There are 11 crystals of space group P2_1/m to choose from, and the one wanted has a density of 3.55 g/cm³, to within 0.20 g/cm³. Its density is found by calculations with MACE-MPA-0+D3(BJ) in MACE, done for one candidate after another.

For every candidate, the mean atomic mass is already available, as shown below.

| candidate | mean atomic mass (u) |
|---|---|
| Sb4Te3S3 | 97 |
| ZnPbO2 | 76 |
| ZrHfO4 | 56 |
| Hf2TeSe3 | 120 |
| CsAsH2O4 | 34 |
| LuYO3 | 62 |
| SbPO4 | 36 |
| W2SeS3 | 90 |
| CsPH2O4 | 29 |
| ScHO2 | 19 |
| BaCSNCl | 46 |

Previous results for crystals of space group P2_1/m indicate that the density is mostly higher where the mean atomic mass is higher. This relation guided the search. Starting with ZrHfO4, the density comes out as 8.17 g/cm³. Since the result is above the target, a crystal with a lower mean atomic mass is chosen next. This is ScHO2, whose mean atomic mass is 19 u, and it gives 3.56 g/cm³. The result is within the tolerance, which means this crystal is the answer, found after two runs.